We search 8 crystals of space group C2/m for a minimum direct gap of 0.252 eV, within 0.040 eV. Each candidate is calculated in turn with LDA in GPAW 26.7.0. The crystal structures had been relaxed with r2SCAN+rVV10 before these calculations.

For all candidates, the mean atomic mass is known in advance. It is given below.

| candidate | mean atomic mass (u) |
|---|---|
| AlB2N3 | 15 |
| GeBiSbTe4 | 131 |
| PdGeS3 | 55 |
| NiPS3 | 37 |
| SnBiSbTe4 | 137 |
| PtSnSe4 | 105 |
| GeSnBi4Te8 | 146 |
| GeSnSb4Te8 | 121 |

Earlier results for crystals of space group C2/m show that those with a higher mean atomic mass mostly have a smaller minimum direct gap. This guides the choice of candidate. For PdGeS3, the first candidate, the minimum direct gap is 1.305 eV. Since the result is too high, GeSnSb4Te8 comes next. Its mean atomic mass of 121 u is higher. The calculation gives 0.257 eV. The crystal matches the target within the tolerance. The search ends.